Target: a shear modulus of 103.1 GPa ± 2.0 GPa, among 10 crystals that contain titanium. Each shear modulus is calculated individually with r2SCAN in the unnamed code. The table lists the formation energy of each candidate, taken from earlier calculations.

```
candidate     structure  formation energy (eV/atom)
HfTiO4           I4_1md                       -3.52
Ca2Ti2O5         P4/mmm                       -3.15
TiSi2C3           I-4m2                       -0.23
TiNiSi     half-Heusler                       -0.82
Ti2InNi2P           R3m                       -0.62
TiMoN            I4_1md                       -0.91
Ti3AlC            Pm-3m                       -0.70
TiAlAg             P3m1                       -0.04
Hf2TiC2N          P-3m1                       -1.41
HfTiGe2          P4/mmm                       -0.59
```

In earlier results for crystals that contain titanium, the shear modulus is mostly lower where the formation energy is higher. The search relies on this within these crystals.

The search begins with Hf2TiC2N, whose shear modulus is 200.3 GPa. Too high. The next candidate, TiAlAg, has a higher formation energy of -0.04 eV/atom and gives 44.8 GPa. Joining the last two results by a straight line gives a formation energy of about -0.55 eV/atom. HfTiGe2, with -0.59 eV/atom, is nearest among those left and yields 47.1 GPa. Too low. The next candidate, TiNiSi, has a lower formation energy of -0.82 eV/atom and gives 105.0 GPa. This crystal matches the target of 103.1 GPa, and the search ends after four runs.